### Screening crystals that contain aluminium for a wanted Young's modulus

Which of these 16 crystals that contain aluminium reaches a Young's modulus of 54.94 GPa (within 6.00 GPa)? We check one candidate after another with rVV10 calculations in the unnamed plane-wave code. Earlier calculations give the mean nearest-neighbour distance for each candidate:

\begin{tabular}{lr}
\hline
candidate & mean nearest-neighbour distance (Å) \\
\hline
Al5BN6 (P-62m) & 1.6967 \\
AlN (P-6m2) & 1.8167 \\
ZnAlGaSiAs4 (I-4) & 2.4394 \\
CaAlSiH (P3m1) & 2.0907 \\
AlInP2 (P-4m2) & 2.4476 \\
Zn2Al2Se5 (P-3m1) & 2.4816 \\
Al2Si2TeS (P2/m) & 2.4138 \\
AlGeTe3 (P-31m) & 2.6478 \\
AlSnTe3 (P-31m) & 2.8333 \\
AlB5N6 (P-62m) & 1.4929 \\
Al2TeSe (R3m) & 2.5829 \\
ZnAl2SiAs4 (I-42m) & 2.4374 \\
AlBP2 (P-4m2) & 2.1360 \\
Al2PN (P-6m2) & 2.1115 \\
SrAlSiH (P3m1) & 2.1226 \\
Al4Si4Te3S (Pm) & 2.4738 \\
\hline
\end{tabular}

In earlier results for crystals that contain aluminium, the crystals with a lower Young's modulus were mostly the ones with a larger mean nearest-neighbour distance, so we use the mean nearest-neighbour distance to guide the search.

Starting with Al5BN6, we get 121.17 GPa.

To bring the value down, we choose a crystal with a larger mean nearest-neighbour distance, namely SrAlSiH (2.1226 Å). The result is 95.66 GPa.

Drawing a straight line through the last two points, the target should be near a mean nearest-neighbour distance of 2.8024 Å. We take AlSnTe3 (2.8333 Å), the nearest one left, and get 21.79 GPa.

From the last two results, a straight line suggests a mean nearest-neighbour distance of about 2.5144 Å. Among the remaining crystals, Zn2Al2Se5 with 2.4816 Å is closest. It gives 51.79 GPa.

So this crystal matches within the tolerance, and the search stops here.